To find the biaxial strain in the (11-20) plane that gives NiAuPdSn (P3m1) an in-plane stress of 1.59 GPa (within 0.20 GPa), we ran a series of PBEsol calculations in GPAW. For this question, the choice is limited to -2.4, -1.2, +1.2 and +2.4 %, since those are the only settings at which runs are possible.

A first calculation at -2.4 % returns -2.64 GPa. At this point the result is too low. It is known that more stretching needs more tensile stress. Following that, the next run uses -1.2 %, and the value there is -1.18 GPa.

From a linear estimate through the last two points, the target should be reached at roughly +1.1 %. Running at the nearest setting, +1.2 %, gives 0.89 GPa. Drawing a straight line through the last two results, the target falls at about +2.0 %. The nearest setting we can use is +2.4 %. It gives 1.56 GPa. That result is close enough to the target, and the search ends.